Using FLEUR with PBEsol, candidates from 8 crystals of space group P6_3/mmc that contain silver are calculated one by one until one has a density of states near the Fermi level of 0.25 states/eV per atom within 0.01 states/eV per atom. Relaxation of the structures had been done with r2SCAN ahead of these runs. The table below lists the mean atomic mass of each candidate, which is already known.

```
candidate	mean atomic mass (u)
Ag3Pd	107.51
Ag3Pt	129.67
ZnAg3	97.25
Ag3Au	130.15
Ag3Sn	110.58
Ag	107.87
InAg2	110.19
MgAg3	86.98
```

Among crystals of space group P6_3/mmc that contain silver, earlier results show that a higher mean atomic mass mostly goes with a higher density of states near the Fermi level, and the choice follows this. For Ag3Au, the first candidate, the density of states near the Fermi level is 0.30 states/eV per atom. Since the result exceeds the target, ZnAg3 follows, with a lower mean atomic mass of 97.25 u, and yields 0.25 states/eV per atom. This crystal is the one sought, matching 0.25 states/eV per atom. The search ends after two runs.